**Tuning the volume per atom of Cs2Pb2Br3Cl3 (R-3m) by biaxial strain in the (0001) plane**

Goal: find the biaxial strain in the (0001) plane at which the volume per atom of Cs2Pb2Br3Cl3 (R-3m) reaches 37.55 Å³, within 0.03 Å³. Calculated with PBEsol in GPAW 26.7.0. We can compute at -1, 0, +1 and +2 % and at no other settings.

Started at 0 %. Result: 37.77 Å³.

The result is too high. From physics, stretching a crystal usually gives it more volume. So the search goes to −1 %. It gives 37.54 Å³. The result is within the tolerance. The search is finished after two runs.